This section seeks the share of Ta replaced by Sb that brings the lattice parameter c of Ta2O5 (Pmmn) to 3.8572 Å within 0.0020 Å, using a series of HSE06 calculations in the unnamed plane-wave code. The set of settings at which calculations were possible is limited to 0, 6.25, 12.5 and 25 %.

The first calculation, at 0 %, gives 3.8714 Å.

A value that is too high at an extreme setting leaves only one direction open. Accordingly, 12.5 % was examined next, and it gave 3.8420 Å.

The last two results, joined by a straight line, indicate a setting of about 6.0 %. The next run uses the closest available value, 6.25 %, and gives 3.8560 Å.

The result is therefore within the tolerance, and the search concludes.

The following table gathers the runs described in this section, listed in the order in which they were performed.

| share replaced (%) | c (Å) |
|---|---|
| 0 | 3.8714 |
| 12.5 | 3.8420 |
| 6.25 | 3.8560 |